Minimum direct gap of SiS2 (CdI2 type) as a function of biaxial strain in the (0001) plane

The aim of this series of runs is to find the biaxial strain in the (0001) plane at which the minimum direct gap of SiS2 (CdI2 type) reaches 1.94 eV, within 0.01 eV. Each run is an rVV10 calculation in the unnamed code. The settings available for runs are -1.5, 0, +1.5 and +3 %, and each run uses exactly one of them.

The initial run is made at 0 % and gives 1.89 eV.
This is too low, and a single run does not show which way to move, so a second run is made at +1.5 %, which gives 1.84 eV.
According to a linear estimate based on the last two runs, the target is reached at about -1.5 %. The nearest available setting is -1.5 %, where the result is 1.94 eV.
With this the search was complete, since the result is within the tolerance.

Each run mentioned in this section appears in the table below, arranged in the order of execution.

| strain (%) | minimum direct gap (eV) |
|---|---|
| 0 | 1.89 |
| 1.5 | 1.84 |
| -1.5 | 1.94 |